# Screening films with (11-20) faces for a target surface energy

To find a crystal among 10 films with (11-20) faces whose surface energy equals 0.71 J/m² within 0.09 J/m², we calculated the surface energy candidate by candidate using PBEsol in GPAW 26.7.0. Values of the mean nearest-neighbour distance for all candidates are available from earlier calculations and are listed below.

```
candidate          crystal structure   film  mean nearest-neighbour distance (Å)
MgZnSe2(11-20)                  P3m1  4.1 Å                               2.4047
MoB2(11-20)                   P6/mmm  7.6 Å                               1.9356
TiMoC2(11-20)                   R-3m  4.5 Å                               2.0798
Li2AlAuAs2(11-20)                R3m  8.5 Å                               2.5024
MnCoGe(11-20)               P6_3/mmc  8.0 Å                               2.3904
KBiS2(11-20)                    R-3m  8.2 Å                               2.7092
GaIn2Sb3(11-20)                 P3m1  9.0 Å                               2.7245
ScAlInN3(11-20)                 P3m1  7.8 Å                               2.0705
TaB2(11-20)                   P6/mmm  7.7 Å                               1.9752
KLiNb2Se4(11-20)               P-3m1  8.8 Å                               2.5782
```

Earlier results for films with (11-20) faces show that those with a larger mean nearest-neighbour distance mostly have a lower surface energy, and this trend guided the choice among the candidates.

The first candidate, MnCoGe(11-20), gives a surface energy of 1.95 J/m². This is above the target, so we turned to a crystal with a larger mean nearest-neighbour distance, namely KBiS2(11-20) (2.7092 Å), which gives 0.36 J/m². A straight line through the last two results puts the target at a mean nearest-neighbour distance of about 2.6390 Å. Of the candidates left, KLiNb2Se4(11-20) comes nearest, with 2.5782 Å. It gives 1.02 J/m². Taken together with the rule that guided the search, the results so far place the desired crystal at a mean nearest-neighbour distance between 2.5782 Å and 2.7092 Å. None of the candidates that remain untried falls within this interval, so the search ends here without a match. The closest value obtained was that of KLiNb2Se4(11-20), at 1.02 J/m².